### Choice of a crystal among films that contain germanium by ionisation energy

Among 13 films that contain germanium, which one reaches an ionisation energy of 4.559 eV within 0.080 eV? LDA calculations in VASP 6.6.1 test one candidate at a time. All structures come from an earlier relaxation with PBEsol.

The following table lists the band gap for every candidate, taken from earlier calculations.

| candidate | crystal structure | film | band gap (eV) |
|---|---|---|---|
| GeSe2(110) | I-42d | 14.3 Å | 1.3 |
| Si2GeC(010) | Cm | 3.4 Å | 0.8 |
| MgGeO3(100) | Pnma | 10.3 Å | 2.1 |
| Ge2BiSbTe5(010) | Cm | 6.1 Å | 0.7 |
| Si3Ge2(001) | C2/m | 16.0 Å, H-capped | 0.9 |
| SiGe2Sn(11-20) | R3m | 8.2 Å, H-capped | 0.9 |
| GeSnSeS(11-20) | R3m | 4.0 Å | 1.0 |
| GeSn(11-20) | P3m1 | 8.6 Å, H-capped | 0.5 |
| SiGeO4(001) | P-42_1m | 11.2 Å | 0.9 |
| SnGeSiC(11-20) | P3m1 | 7.4 Å | 0.2 |
| Ge2TeS(010) | Cm | 8.0 Å | 0.7 |
| SiGe(110) | zinc blende | 7.9 Å, H-capped | 1.1 |
| GeSn4Te5(11-20) | R-3m | 8.8 Å | 0.3 |

Earlier results for films that contain germanium show that those with a larger band gap mostly have a higher ionisation energy. This guides the choice among the candidates.

The calculation for Ge2TeS(010) comes first and yields 5.030 eV. Too high, so the search moves to a smaller band gap. The choice is GeSn(11-20), with 0.5 eV, which gives 4.602 eV. At 4.602 eV, GeSn(11-20) reaches the target of 4.559 eV, after two runs.